Which of 14 crystals that contain silver has a band gap of 3.6 eV, within 0.2 eV? The band gap is calculated for one candidate at a time with HISS in the unnamed plane-wave code. The structures used here are not relaxed with the same method. They were relaxed earlier with r2SCAN.

The table below lists the mean atomic mass of each candidate, which is already known.

```
candidate,structure,mean atomic mass (u)
LiTa2AgO6,R3,57
AgAu3,I4/mmm,175
GaCd2AgS4,I-42m,66
CaAg2Ge2,I4/mmm,80
Ag3Sn,Pmmn,111
ScAl2Ag3O6,C2/m,43
In2Ni3Ag,P6/mmm,86
GaAgSe2,I-42d,84
AlAg8,I4/mmm,99
Ag2S3,Fdd2,62
LiTa2AgSe6,R3,95
CdAg2SnSe4,I-42m,95
Sc2AlAg3O6,C2/m,45
GaCd2AgSe3S,Cm,84
```

For crystals that contain silver, earlier results give a useful rule: when the mean atomic mass is higher, the band gap is mostly smaller. The choice below follows this rule.

1. The first candidate is In2Ni3Ag. Its band gap comes out as 0.0 eV.
2. This is too low, so the next candidate should have a lower mean atomic mass. We take ScAl2Ag3O6, whose mean atomic mass is 43 u. It gives 3.7 eV.

ScAl2Ag3O6 meets the target with 3.7 eV. The search took two runs.